### Strain normal to the plane of ZrCo2SnH6 (Amm2) versus biaxial strain in the (001) plane: search for a target value

Runs with PET-OMat-S in UPET determine at which biaxial strain in the (001) plane the strain normal to the plane of ZrCo2SnH6 (Amm2) comes to -0.8 %, within 0.2 %. Calculations are available only at -1.6, -0.8, +0.8 and +1.6 %.

The first run, at -1.6 %, gives 1.2 %.

As the value is too high and a crystal that is stretched in a plane usually gets thinner across it, the next run uses +0.8 %. The result is -0.9 %.

The result meets the target of -0.8 % within tolerance, so the search stops here, after two runs.